The target is a shear modulus of 172.39 GPa for AlN (wurtzite), with a tolerance of 10.00 GPa. The setting to be varied is the share of Al replaced by B. All runs use PBEsol in VASP 6.6.1. The choice of setting is limited. A run can be made at 0, 50, 75 and 100 % only.

The first run, at 0 %, gives 119.77 GPa. The value from the first run is too low. That run used the outermost setting, so nothing lies further in that direction. We therefore turn to 75 %, and obtain 221.04 GPa. A straight line through the last two runs reaches the target at about 39 %. The nearest available setting is 50 %. It gives 165.59 GPa. This lies within the tolerance of the target, so the search ends.